For AlB3N4 (Amm2), the aim is to find the share of B replaced by Ga at which the volume per atom comes to 8.55 Å³ within 0.20 Å³. Calculations with PBE, carried out in GPAW 26.7.0, settle the matter. At our disposal are runs at the settings 0, 33.3, 66.7 and 100 % and at no others, and it is within this set that the answer has to be found.

We begin at 0 %, where the calculation gives 7.15 Å³. The search began at an end of the available settings, where the result proved too low. With every remaining option on the opposite side, the natural next step was 66.7 %, and it produced 10.16 Å³. Taking the last two results as lying on a straight line gives an estimate of about 31 % for the target. The closest setting available is 33.3 %, where the calculation gives 8.50 Å³. With this value inside the tolerance, the search comes to an end.